# Search over biaxial strain in the (0001) plane for a given maximum zone-centre phonon frequency without LO shift of ZrTe2 (CdI2 type)

The aim of this series of runs is to find the biaxial strain in the (0001) plane at which the maximum zone-centre phonon frequency without LO shift of ZrTe2 (CdI2 type) reaches 225.1 cm⁻¹, within 0.4 cm⁻¹. Each run is a PBE+D3(BJ) calculation in VASP 6.6.1. Calculations in this data set can be run only at 0, +0.75, +1.5 and +2.25 %, and no intermediate settings are available.

The search begins at +1.5 %, where the result is 219.6 cm⁻¹.

The result is too low, but one run cannot show which way the setting should change, so the next calculation is done at +2.25 %. It gives 216.4 cm⁻¹.

From a straight line through the previous two points, the target should lie at about +0.21 %. The run at 0 %, the closest setting available, returns 225.3 cm⁻¹.

With this the search was complete, since the result is within the tolerance.

The runs described above are summarised in the table that follows, listed in the order in which they were run.

```
strain (%)  max. phonon at Γ, no LO shift (cm⁻¹)
1.5                                        219.6
2.25                                       216.4
0                                          225.3
```